A crystal with an effective electron mass of 0.35 mₑ, within a tolerance of 0.04 mₑ, is sought among 11 crystals of three elements. Calculations are performed one crystal at a time, with PBEsol in Quantum ESPRESSO 7.5. The geometries were taken from an earlier relaxation with PBE. Values of band gap from earlier calculations are given for all candidates in the following table.

| candidate | structure | band gap (eV) |
|---|---|---|
| LiBiTe2 | R-3m | 1.02 |
| Al4SbAs3 | Amm2 | 0.66 |
| Ga3As2P | P3m1 | 0.45 |
| Zn6Se5S | P3m1 | 1.11 |
| MgCO3 | R-3c | 4.92 |
| TiSiC2 | P3m1 | 1.07 |
| RbAlO2 | Pna2_1 | 3.61 |
| La2ZnO4 | Cmce | 2.18 |
| GeSeS | Cc | 1.72 |
| Y2Si2O7 | C2/m | 4.75 |
| Zn4PbS5 | I-4m2 | 1.22 |

Among crystals of three elements, a larger band gap has mostly been found together with a larger effective electron mass in earlier results, and the search is guided accordingly.

Ga3As2P was calculated first and yielded 0.03 mₑ.

Being below the target, the result points to a larger band gap. For GeSeS (band gap 1.72 eV), the calculation gave 0.36 mₑ.

This crystal reproduces 0.35 mₑ within the tolerance and is therefore the one that was looked for.